HfTi3O8 (Cmmm): reaching a target band gap by varying the biaxial strain in the (100) plane

The question here is at which biaxial strain in the (100) plane the band gap of HfTi3O8 (Cmmm) reaches 1.959 eV, within 0.002 eV. Calculations with optB88-vdW in VASP answer it. Before these calculations, the structures were relaxed with r2SCAN, which is a different method from the one used for the values here. Keep in mind that we can only run the calculations at -3, -1.5, 0, +1.5 and +3 %, so the answer has to be one of those settings.

A first run at 0 % gives 1.930 eV. The value is too low, but a single run cannot show which way the setting should change. A second run at +3 % gives 1.817 eV. The value moved away from the target, so I went the other way, to −3 %, which gives 1.963 eV. The results at −3 % and 0 % bracket the target. A run at −1.5 %, between them, gives 1.954 eV. The search ends without a match. The target of 1.959 eV falls between the results for the neighbouring settings −3 % and −1.5 %, and both miss it by more than the tolerance. −3 % comes closest, with 1.963 eV. Interpolating linearly, the target would be reached at roughly −2.3 %.